Which of the crystals that contain calcium has the wanted effective hole mass

Among 10 crystals that contain calcium, which one has an effective hole mass of 0.23 mₑ to within 0.05 mₑ? We calculate the effective hole mass with r2SCAN in GPAW 26.7.0, taking one candidate at a time.

As a starting point, earlier calculations supply the band gap of each candidate, summarised below.

```
candidate                   band gap (eV)
Ca3Te2Se (P-6m2)                    2.035
Ca2ZnP2 (I4/mmm)                    0.630
CaMg2As2 (P-3m1)                    1.679
NaCaBr3 (cubic perovskite)          3.793
CaMgS2 (P4/mmm)                     2.842
CaBeSeS (P3m1)                      2.191
CaMg2Bi2 (P-3m1)                    1.120
Ca3P4 (Fdd2)                        1.100
Ca2ZrHfO6 (R3m)                     4.468
CaMg2Sb2 (P-3m1)                    1.218
```

Earlier results for crystals that contain calcium show that those with a larger band gap mostly have a larger effective hole mass. We use this to guide the choice among the candidates.

We begin with Ca2ZrHfO6, whose effective hole mass comes out at 1.46 mₑ. This is too high, so the next candidate should have a smaller band gap. We take CaMg2As2, with a band gap of 1.679 eV, and obtain 0.29 mₑ. A straight line through the last two results puts the target at a band gap of about 1.536 eV. Of the candidates left, CaMg2Sb2 comes nearest, at 1.218 eV, and it gives 0.25 mₑ. This is close enough to the target of 0.23 mₑ, so this is the crystal we set out to find.